Among 9 crystals that contain selenium, we seek one with a bulk modulus of 61.34 GPa within 1.00 GPa. The calculations use Stillinger-Weber as implemented in LAMMPS, one candidate at a time.

Previous calculations provide the mean nearest-neighbour distance for all candidates. The table below collects them.

| candidate | mean nearest-neighbour distance (Å) |
|---|---|
| Hg7Te5SeS (Cm) | 2.6872 |
| CdHgTeSe (P3m1) | 2.6732 |
| Hg6TeSe3S2 (P3m1) | 2.5982 |
| CdHg2Se3 (C222) | 2.6256 |
| Zn4Hg2SeS5 (P3m1) | 2.3863 |
| Zn2Cd4Te4SeS (C2) | 2.6148 |
| Hg4SeS3 (Pmm2) | 2.5484 |
| Zn4SeS3 (P-43m) | 2.3736 |
| Hg7Se2S5 (I-4m2) | 2.5533 |

In earlier results for crystals that contain selenium, a larger mean nearest-neighbour distance usually accompanies a lower bulk modulus. Candidates are chosen with this in mind.

We compute Hg7Te5SeS first and obtain 46.34 GPa. The value lies below the target, so we move to a smaller mean nearest-neighbour distance. Hg7Se2S5 has 2.5533 Å and gives 63.06 GPa. The value lies above the target, so we move to a larger mean nearest-neighbour distance. Hg6TeSe3S2 has 2.5982 Å and gives 53.50 GPa. The search ends without a match. The results so far and the search rule place the wanted crystal at a mean nearest-neighbour distance between 2.5533 Å and 2.5982 Å. No untried candidate has a mean nearest-neighbour distance in that range. The closest result was that of Hg7Se2S5, at 63.06 GPa.